## Finding the thickness of a film with (11-20) faces that gives ZrWC2 (P-6m2) a chosen work function

Calculations with r2SCAN in the unnamed code are used to find the thickness of a film with (11-20) faces at which the work function of ZrWC2 (P-6m2) comes to 3.450 eV, within 0.002 eV. The crystal structures had been relaxed with PBEsol before these calculations. Runs are possible at 4.6, 6.1, 7.6 and 9.1 Å, and not at any setting in between.

Starting at 9.1 Å, the calculation gives 3.390 eV. A result below the target from the first run, made at an extreme setting, leaves only one side of the range to explore. The search therefore moves to 6.1 Å, where the value is 3.455 eV. With the target between the results at 6.1 Å and 9.1 Å, the next setting is 7.6 Å, inside that range. The result is 3.449 eV. This is close enough to the target to fall within the tolerance, and the search finishes with three runs.